### The share of O replaced by N at which Si3GeO8 (C2/m) reaches the wanted gap between filled and empty levels

To find the share of O replaced by N at which Si3GeO8 (C2/m) has a gap between filled and empty levels of 0.647 eV (within 0.010 eV), I did a series of PBE+D3(BJ) runs with GPAW 26.7.0 with local orbitals. The structures had already been relaxed with PBEsol before any of these calculations. We can run at 0, 4.17, 6.25 and 12.5 %, but not at anything in between or beyond those.

I started at 4.17 %, which gave 0.684 eV. Since the result is above the target and one run says nothing about the direction, I ran a second calculation at 12.5 %, which came to 0.259 eV. The target lies between the results at 4.17 % and 12.5 %, so the next run was at 6.25 %, in between. It gave 0.614 eV. None of the available settings gets within the tolerance. The target of 0.647 eV sits between the results for 4.17 % and 6.25 %, adjacent settings, and the better of them is 6.25 % with 0.614 eV. A linear interpolation suggests the target would be reached at about 5.3 %.